**Looking through single layers for the electron affinity we are after**

The goal is an electron affinity of 2.517 eV, within 0.030 eV. The candidates are 13 single layers. We compute them one by one using LDA in GPAW. The geometries were fixed in advance. They had been relaxed with r2SCAN.

First, the known values. Earlier calculations give each candidate's band gap, as listed here.

```
candidate  band gap (eV)
Ge3Sb2O9             4.1
BiSbTe2S             0.7
CdBr2                3.3
GaSe                 1.8
MoTeSe               1.1
VReTe4               0.6
VReSe4               1.0
CdMoSO6              2.8
Pt3Te4S2             0.4
VReS4                1.0
WMoSe4               1.4
WMoSe2S2             1.6
Al3Se2S              1.9
```

Among single layers, earlier results link the two properties. A larger band gap mostly comes with a smaller electron affinity. That guides the next choice. We calculate WMoSe4 first and get 4.076 eV. The result is too high, so the next band gap should be larger. CdBr2 has 3.3 eV. It gives 4.124 eV. With CdBr2, we got further from the target. The rule of thumb did not hold here. The band gap clearly is not the whole story. Since the value is above the target, the search moves to a larger band gap. Ge3Sb2O9, at 4.1 eV, yields 2.535 eV. This meets 2.517 eV within the tolerance. So the search has found its crystal.